## Setting the pressure so that TiNi2RuSi8 (P2/m) has the required mean nearest-neighbour distance

Problem: at which pressure does the mean nearest-neighbour distance of TiNi2RuSi8 (P2/m) reach 2.3138 Å, to within 0.0010 Å? This is answered by calculations with r2SCAN in VASP 6.6.1. The runs are restricted to 0, 2, 4 and 6 GPa, and no other settings are available.

Starting at 0 GPa, the calculation gives 2.3400 Å. The current result is too high. Given that pressure usually brings the atoms closer together, 4 GPa is the sensible next choice, and it yields 2.3222 Å.

Linearly, the target would lie at about 5.9 GPa. The closest setting available is 6 GPa. It gives 2.3141 Å. The result agrees with the target of 2.3138 Å within the tolerance, so no further runs are needed.